The aim was an ionisation energy of 7.767 eV for BaCl2 (Pnma), within 0.060 eV, by varying the thickness of a film with (001) faces. Calculations used PBEsol in Quantum ESPRESSO 7.5. Only 4.7, 9.4, 14 and 18.7 Å are available as settings for the runs.

A first calculation at 14 Å yields 6.636 eV. The value falls short of the target. A second run at 18.7 Å gives 6.561 eV. The value moved away from the target. The next run, at 9.4 Å on the other side, gives 6.859 eV. We went further in the same direction, to 4.7 Å. This gives 7.758 eV. The result is close enough to 7.767 eV, so no further runs were needed.